Among 9 crystals that contain sulfur, I wanted one with a minimum direct gap of 5.86 eV, to within 0.10 eV. The minimum direct gap was calculated with DD-RSH-CAM in VASP for one candidate at a time. All structures come from an earlier relaxation with HSE06+D3. I had the mean atomic mass for every candidate beforehand. Here it is:

| candidate | mean atomic mass (u) |
|---|---|
| CS2 (P4_2/mnm) | 25.4 |
| Zr3SeS5 (R3) | 57.0 |
| SiS2 (CdI2 type) | 30.7 |
| AlGePS (P3m1) | 40.7 |
| CS2 (rutile) | 25.4 |
| AlSnPS (P3m1) | 52.2 |
| H4CSN2 (Pnma) | 9.5 |
| WS2 (R3m) | 82.7 |
| AlS (P6_3/mmc) | 29.5 |

Among crystals that contain sulfur, a higher mean atomic mass has mostly gone with a smaller minimum direct gap in earlier results, so I let that guide which candidate to try.

The search starts at AlSnPS, whose minimum direct gap is 1.87 eV.

Too low. I moved to H4CSN2, whose mean atomic mass is lower at 9.5 u, and got 6.53 eV.

To bring the value down I chose CS2 (P4_2/mnm), with a higher mean atomic mass (25.4 u). It gives 5.88 eV.

That matches the target of 5.86 eV within the tolerance, so this crystal is the one, found after three runs.